Adjusting biaxial strain in the (001) plane to set the minimum direct gap of CsCdF3 (cubic perovskite)

For CsCdF3 (cubic perovskite), the biaxial strain in the (001) plane giving a minimum direct gap of 4.681 eV, within 0.006 eV, was sought. The runs used PW91 in FLEUR MaX-R8.1. Structural relaxation had been done beforehand with PBEsol. Runs were available for -2.4, -1.6, -0.8 and 0 %, and only for these.

Starting at 0 %, the calculation returned 4.588 eV.

Next came -1.6 %, which gave 4.679 eV. It was chosen because the first run, made at an extreme setting, had given a value that was too low, leaving settings on one side only.

Since this met the target within the tolerance, the search was complete after two runs.